Selection from crystals of four elements by minimum direct gap

The minimum direct gap was to come to 0.66 eV, within 0.10 eV, for one of 12 crystals of four elements. The candidates were calculated singly with GLLB-SC in GPAW. Before these calculations, the structures had been relaxed with PBE. Known values of the mean atomic mass for the candidates were as follows:

| candidate | mean atomic mass (u) |
|---|---|
| SiGePbN4 (Pm) | 51.99 |
| MgZn2CdTe4 (Pmm2) | 97.23 |
| KLi2PS4 (I-42m) | 26.52 |
| ScAl4BN6 (P3m1) | 20.64 |
| SnPbTeSe (R3m) | 133.12 |
| Cs2InAgCl6 (Fm-3m) | 70.12 |
| Ba2ZrTiO6 (Amm2) | 50.97 |
| ZnCd4HgS6 (Cm) | 75.66 |
| CsRbPtCl6 (F-43m) | 69.57 |
| KAgIBr (R3m) | 88.44 |
| Na3TaNb2O9 (P-3m1) | 38.65 |
| Cs2Sn2Br3Cl3 (P4mm) | 84.93 |

For crystals of four elements, a higher mean atomic mass had mostly gone with a smaller minimum direct gap in earlier results, and this was used to decide which candidate to try.

First, MgZn2CdTe4 was calculated: 1.95 eV.

Too high, so the search moved to a higher mean atomic mass, choosing SnPbTeSe at 133.12 u. It gave 0.67 eV.

That result was within the tolerance, and the search among the crystals ended with this one.